The question is which of 13 crystals of three elements reaches a formation energy of −0.6007 eV/atom, within 0.1000 eV/atom. We answer it by calculating one candidate after the other with SevenNet-0 in SevenNet. The mean nearest-neighbour distance of each candidate is known from earlier calculations and is listed below.

| candidate | structure | mean nearest-neighbour distance (Å) |
|---|---|---|
| Si3PbO8 | Immm | 1.8222 |
| TiSiO4 | Pmn2_1 | 1.8433 |
| TaRhIr2 | P4/mmm | 2.7445 |
| InAuBi | P4/nmm | 2.9617 |
| HfCu2P2 | P-3m1 | 2.3875 |
| W2MoC3 | P-6m2 | 2.1971 |
| Be4Se3O | P-43m | 1.9428 |
| Ga5SbP4 | I-4m2 | 2.4085 |
| Sr5Zr3Si8 | C2 | 2.7003 |
| ZrHfO4 | P2_12_12 | 2.0575 |
| Ca2Hg3Si | R-3m | 3.0577 |
| SrCu2O3 | Cmmm | 2.0348 |
| Ca3MgSe4 | Pm-3m | 2.9293 |

To choose the next candidate, we use a trend seen in earlier results for crystals of three elements: where the mean nearest-neighbour distance is larger, the formation energy is mostly higher as well.

Starting with Si3PbO8, we obtain −1.9840 eV/atom. The value lies below the target. Moving to a larger mean nearest-neighbour distance, we calculate HfCu2P2, whose mean nearest-neighbour distance is 2.3875 Å, and get −0.6256 eV/atom. This is the crystal we were looking for, and the search ends here after two runs.